Among 13 films that contain sulfur, the workflow searches for one with an ionisation energy of 5.450 eV within 0.070 eV. The ionisation energy is obtained from WC calculations in GPAW, one candidate at a time. The crystal structures used here were relaxed beforehand with r2SCAN.

The following table gives the band gap of the candidates, as obtained in earlier calculations.

\begin{tabular}{lrrr}
\hline
candidate & crystal structure & film & band gap (eV) \\
\hline
Cd3TeSeS(100) & Imm2 & 8.7 Å & 1.137 \\
MgS(10-10) & wurtzite & 3.5 Å & 3.790 \\
ZnCd2SeS2(100) & I-4m2 & 8.1 Å & 1.471 \\
CdPb2S3(100) & Immm & 8.0 Å & 1.301 \\
Pb4Te3S(100) & C2/m & 21.8 Å & 0.711 \\
MgZnSeS(11-20) & R3m & 8.1 Å & 2.477 \\
Tl3AsSe2S(010) & Cm & 9.6 Å & 1.281 \\
PbSbS2Br(100) & C2/m & 13.7 Å & 0.966 \\
MgHg2S3(11-20) & P3m1 & 8.2 Å & 1.355 \\
BeS(110) & zinc blende & 10.3 Å & 4.484 \\
PbS(001) & rock salt & 14.9 Å & 0.760 \\
Ag2S3(100) & Fdd2 & 12.0 Å & 0.992 \\
ZnPbS2(11-20) & R3m & 7.8 Å & 1.667 \\
\hline
\end{tabular}

In earlier results for films that contain sulfur, the ionisation energy mostly rises with the band gap, so that a larger band gap goes with a higher ionisation energy. The candidates are chosen accordingly.

For the first candidate, MgHg2S3(11-20), the calculation gives 5.898 eV. To bring the value down, the next candidate should have a smaller band gap. The choice is Pb4Te3S(100), at 0.711 eV, which gives 5.097 eV. The last two results, joined by a straight line, meet the target at a band gap of about 0.995 eV. Of the remaining crystals, Ag2S3(100) (0.992 eV) is closest. It gives 5.424 eV. The search is complete after three runs, because this crystal matches the target within the tolerance.